This section asks which of 10 crystals that contain strontium reaches a minimum direct gap of 3.434 eV, to within 0.100 eV. Candidates are calculated one by one with TPSS in Quantum ESPRESSO. Structural relaxation preceded these calculations and was done with r2SCAN. For all candidates, the mean atomic mass is known in advance. It is listed in the following table.

| candidate | mean atomic mass (u) |
|---|---|
| SrO (rock salt) | 51.81 |
| SrS (rock salt) | 59.84 |
| BaSrZr2O6 (P4/mmm) | 50.34 |
| SrZrAl2O6 (P4/mmm) | 32.88 |
| Sr3ZrTi2O9 (Cmmm) | 39.59 |
| SrHfAl2O6 (P4/mmm) | 41.61 |
| BaSrCl2F2 (Imma) | 55.64 |
| SrHF (P4/nmm) | 35.88 |
| Sr4Cl5F3 (P-43m) | 48.73 |
| SrTiAl2O6 (P4/mmm) | 28.54 |

For crystals that contain strontium, earlier results link mean atomic mass and minimum direct gap. Those with a higher mean atomic mass mostly have a larger minimum direct gap. This relation guides the choice.

1. Sr4Cl5F3 is calculated first. The result is 5.699 eV.
2. Since the result is too high, SrZrAl2O6 is chosen next for its lower mean atomic mass of 32.88 u. It yields 2.478 eV.
3. Line through the last two results: mean atomic mass ≈ 37.58 u. Nearest candidate left is SrHF at 35.88 u. It gives 3.429 eV.

This value is within the tolerance. The search thus ends after three runs with this crystal.